## Pressure as a control parameter for the lattice thermal conductivity at 300 K of C (diamond)

The aim was to identify the pressure at which C (diamond) has a lattice thermal conductivity at 300 K of 2717 W/(m K), within 30 W/(m K). To this end, PBEsol calculations were carried out with VASP. The available settings are restricted to 0, 5, 10, 15 and 20 GPa.

A value of 2604 W/(m K) resulted from the initial run at 10 GPa. The value was too low. To establish the direction of the change, a further run was carried out at 5 GPa, which gave 2478 W/(m K). The target is reached at about 14.5 GPa according to a straight line through the last two results. At 15 GPa, the closest available setting, 2731 W/(m K) was found. This result agrees with the target within the tolerance, so that no further runs were required.

A complete list of the runs, given in the order of execution, is provided in the table below.

```
pressure (GPa)  lattice thermal conductivity at 300 K (W/(m K))
10                                                         2604
5                                                          2478
15                                                         2731
```